Sought is the share of Al replaced by Ga that brings the mean nearest-neighbour distance of AlCdSbTe (R3m) to 2.6993 Å, to within 0.0006 Å, as calculated with HSE06 in the unnamed code. Only the following settings are available: 0, 33.3, 66.7 and 100 %.

Run one is made at 33.3 % and gives 2.7017 Å.

One run cannot tell which way lowers the value, so the next is at 100 %. It gives 2.7111 Å.

Turning around after the wrong step, the run at 0 % gives 2.6997 Å.

This is within the tolerance, so the search ends here.